Find, among 12 crystals of space group I-4, one with a band gap of 1.5 eV within 0.1 eV. Each candidate is calculated in turn with TASK in GPAW 26.7.0. Structures: relaxed with HSE06 before the calculations reported here. The table below lists the mean atomic mass of each candidate, known in advance.

| candidate | mean atomic mass (u) |
|---|---|
| ZnCuAgSiS4 | 49 |
| In2CuAgS4 | 66 |
| MgGa2SiAs4 | 61 |
| CuAgHgSiTe4 | 114 |
| Zn2AlCuTe4 | 91 |
| CdCuAgSiTe4 | 103 |
| Sc2CuAgS4 | 49 |
| ZnAg2SiS4 | 55 |
| AlGaCu2Se4 | 67 |
| GaInCu2S4 | 55 |
| CaMgPb2P4 | 75 |
| CuAgHgSiS4 | 66 |

Earlier results for crystals of space group I-4 show mean atomic mass and band gap mostly moving in opposite directions: a higher mean atomic mass, a smaller band gap. The next candidate is chosen accordingly.

The search begins with CaMgPb2P4, giving 1.3 eV.

The result is below the target, so we move to a lower mean atomic mass and take AlGaCu2Se4, at 67 u. Result: 1.5 eV.

This is the one looked for. It agrees with 1.5 eV within the tolerance.